Goal: a density of 4.318 g/cm³ for MgZnO2 (R3m), within 0.006 g/cm³, by choice of biaxial strain in the (0001) plane. The runs are done with PET-MAD-S 1.6 in UPET. The choice of settings is limited to -0.75, 0, +0.75 and +1.5 %.

Starting at +1.5 % gives 4.193 g/cm³. It is known that stretching a crystal usually lowers its density. The value so far is too low, so the next run uses +0.75 %, with a result of 4.234 g/cm³. A straight line through the last two points hits the target at about -0.79 %. At -0.75 %, the closest available, we obtain 4.317 g/cm³. This meets the target of 4.318 g/cm³ within the tolerance, and the search stops.

For reference, the runs described so far appear below in the order they were made.

```
strain (%),density (g/cm³)
1.5,4.193
0.75,4.234
-0.75,4.317
```